We search among 11 crystals of space group Fmm2 that contain chlorine for a crystal with a mean nearest-neighbour distance of 2.3487 Å, within 0.0200 Å. We calculate the mean nearest-neighbour distance for one candidate at a time with PBE in VASP. We list the known mean atomic mass of the candidates below.

```
candidate    mean atomic mass (u)
Cs2Au2Br5Cl                 109.5
Na3VP2Cl2                    31.6
Cu3SbP2Cl2                   55.7
Cu2SnP2Cl2                   54.1
Rb2Au2I3Cl3                 105.2
Cd3Br3ClF2                   72.3
Cu2GeP2Cl2                   47.5
Na3VSb2Cl2                   54.3
Cs2SnI3Cl3                   96.8
Cu2SiP2Cl2                   41.1
Cu3BiP2Cl2                   66.6
```

In earlier results for crystals of space group Fmm2 that contain chlorine, crystals with a higher mean atomic mass mostly show a larger mean nearest-neighbour distance. The search relies on this trend.

1. Our first calculation, for Cu3SbP2Cl2, gives 2.3270 Å.
2. The result lies below the target, which points to Cu3BiP2Cl2 with its higher mean atomic mass of 66.6 u. It yields 2.3402 Å.

The crystal thus meets the target of 2.3487 Å, and no further candidate is needed.